# Looking among crystals of three elements for a given density

We want to find, among 8 crystals of three elements, a crystal whose density is 8.750 g/cm³, allowing 0.200 g/cm³. The density is calculated for one candidate after another with PBEsol in VASP.

Each candidate's mean atomic mass is known in advance. Here they are.

| candidate | mean atomic mass (u) |
|---|---|
| AlNiAg3 (Cm) | 82 |
| B7P2N5 (I-4m2) | 15 |
| NaCdF3 (cubic perovskite) | 38 |
| Cs2HgI4 (P2_1) | 139 |
| Si5CN8 (F-43m) | 19 |
| NbMoO5 (Amm2) | 38 |
| TaNbCo6 (P-6m2) | 78 |
| Zr3CN2 (P-3m1) | 52 |

Earlier results for crystals of three elements show that those with a higher mean atomic mass mostly have a higher density, and this guides the choice.

The search begins with TaNbCo6, whose density turns out to be 11.310 g/cm³. We are above the target, so we move to a lower mean atomic mass and take NbMoO5 (38 u). The result is 4.771 g/cm³. A straight line through the last two results puts the target at a mean atomic mass of about 62 u. Of the remaining candidates, Zr3CN2 comes nearest (52 u), and it gives 7.150 g/cm³. The search closes here without finding the crystal. From what we have computed, and from the rule that steered us, its mean atomic mass ought to lie between 52 u and 78 u. There is, however, no remaining candidate in that range. Of everything tried, Zr3CN2 came closest, with 7.150 g/cm³.